# Choosing one of the crystals of two elements by its product of resistivity and mean free path

I tried to identify which of 12 crystals of two elements has a product of resistivity and mean free path matching 12.584 ×10⁻¹⁶ Ω m² within 0.700 ×10⁻¹⁶ Ω m². For this I ran vdW-DF-cx calculations in SIESTA 5.4.2, one candidate at a time. I started from earlier calculations of the volume per atom, which I collected for all candidates in this table:

| candidate | structure | volume per atom (Å³) |
|---|---|---|
| TaS2 | R3m | 18.742 |
| PdTe2 | CdI2 type | 24.840 |
| PtTe2 | CdI2 type | 25.186 |
| BiI2 | I4/mmm | 33.144 |
| TiC | rock salt | 10.030 |
| VH2 | fluorite | 6.082 |
| NbIr | P4/mmm | 15.666 |
| SbI2 | I4/mmm | 31.985 |
| CuPd | CsCl type | 13.115 |
| LaI2 | I4/mmm | 34.435 |
| NbS2 | R3m | 18.785 |
| TiAl | P4/mmm | 16.067 |

Among crystals of two elements, a larger volume per atom mostly goes with a larger product of resistivity and mean free path, according to earlier results. This helped me decide which candidate to try.

I began the search with NbIr and obtained 5.746 ×10⁻¹⁶ Ω m². Since the result was below the target, I moved to a larger volume per atom and tried PdTe2 (24.840 Å³), which gave 12.702 ×10⁻¹⁶ Ω m². That meets the target of 12.584 ×10⁻¹⁶ Ω m² within the tolerance, so this is the crystal I wanted, found after two runs.